## A maximum zone-centre phonon frequency without LO shift to order: picking from crystals that contain sulfur

Which of 13 crystals that contain sulfur has a maximum zone-centre phonon frequency without LO shift of 338.4 cm⁻¹, within 10.0 cm⁻¹? To find out, the maximum zone-centre phonon frequency without LO shift is calculated with PET-MAD-S 1.6+D3(BJ) in UPET 0.3.1, one candidate at a time.

Each candidate's volume per atom has been calculated before. The values are as follows.

| candidate | volume per atom (Å³) |
|---|---|
| HfSnSe2S2 (P-3m1) | 24.07 |
| Zn4HgSe2S3 (R3m) | 21.70 |
| ZrS2 (CdI2 type) | 22.72 |
| Ag3PS4 (I-42m) | 21.32 |
| SnSeS (P-3m1) | 24.43 |
| CrWSe2S2 (P3m1) | 18.46 |
| SnS2 (P4_2/nmc) | 25.62 |
| InSbTe2S (R3m) | 28.80 |
| MgCdHgS3 (P3m1) | 24.34 |
| La2Se2S (P-6m2) | 34.26 |
| Sb4Te3Se2S (Cm) | 29.55 |
| ZnCu2SiSeS3 (Cm) | 18.33 |
| Mg2TeS (P3m1) | 27.25 |

Among crystals that contain sulfur, a larger volume per atom has mostly gone with a lower maximum zone-centre phonon frequency without LO shift in earlier results, and the search uses this to pick candidates.

1. Calculated first, La2Se2S yields a maximum zone-centre phonon frequency without LO shift of 314.4 cm⁻¹.
2. The result lies below the target. We move to a crystal with a smaller volume per atom, Sb4Te3Se2S (29.55 Å³), and get 191.4 cm⁻¹.
3. Here the rule of thumb fails: Sb4Te3Se2S takes the result away from the target. Clearly the volume per atom is not the whole story, and the search goes on. Since the result is too low, the search turns to Zn4HgSe2S3, whose volume per atom is smaller at 21.70 Å³. Its result is 335.7 cm⁻¹.

The answer is Zn4HgSe2S3: its value of 335.7 cm⁻¹ meets the target, found after three runs.